**Finding the strain along [100] under uniaxial stress at which NbWMo2 (Cmm2) reaches a given Fermi velocity**

The target is a Fermi velocity of 7.35 ×10⁵ m/s for NbWMo2 (Cmm2), within 0.02 ×10⁵ m/s, and the setting to find is the strain along [100] under uniaxial stress. The runs used r2SCAN in the unnamed plane-wave code. The crystal structures had been relaxed with PBE before these calculations. The setup allows runs at -3, -1.5, 0, +1.5 and +3 % and at no other settings.

At 0 %, the first run gives 7.17 ×10⁵ m/s. The value lies below the target. To learn which way to go, a second run was made at +3 %, giving 6.97 ×10⁵ m/s. A linear estimate through the last two runs gives about -2.7 %. -3 % is the nearest setting there, with 7.41 ×10⁵ m/s. The linear estimate from the last two runs is about -2.2 %. The closest setting available is -1.5 %, giving 7.30 ×10⁵ m/s. The search ends without a setting inside the tolerance. -3 % and -1.5 % are neighbours, and 7.35 ×10⁵ m/s falls between their results, yet both miss it. -1.5 % comes closest with 7.30 ×10⁵ m/s. Interpolating linearly between the two gives about -2.2 % for 7.35 ×10⁵ m/s.